The band gap is to be calculated with vdW-DF-C09 in SIESTA 5.4.2, one crystal at a time, until one of 11 crystals that contain zinc is found with a value of 0.42 eV, within 0.07 eV. For each candidate, the table lists the formation energy obtained in earlier calculations.

| candidate | formation energy (eV/atom) |
|---|---|
| MgZn3Ge2O8 (R-3m) | -1.90 |
| LaZn (CsCl type) | -0.29 |
| ZnAg2GeTe2Se2 (P1) | -0.11 |
| ZnGeO2 (P3m1) | -1.18 |
| Sr2ZnWO6 (P2_1/c) | -2.91 |
| Zn5CdO6 (P3m1) | -1.54 |
| Zn2CdTe3 (I-4m2) | -0.26 |
| ZnSiN2 (R3m) | -0.81 |
| ZnNiPt2 (P4/mmm) | -0.32 |
| Zn3Te2Se (C222) | -0.37 |
| MgZn2SeS2 (P3m1) | -0.98 |

A guide for the search comes from earlier results for crystals that contain zinc. Within this group, a higher formation energy mostly goes with a smaller band gap.

Starting with Sr2ZnWO6, the calculated band gap is 3.01 eV. Because the last result exceeds the target, Zn3Te2Se is taken next for its higher formation energy of -0.37 eV/atom. Its result is 1.22 eV. The result lies above the target, which points to a higher formation energy. The next candidate is ZnAg2GeTe2Se2, with -0.11 eV/atom, and it gives 0.41 eV. With this the search is complete. This crystal meets the target of 0.42 eV within the tolerance.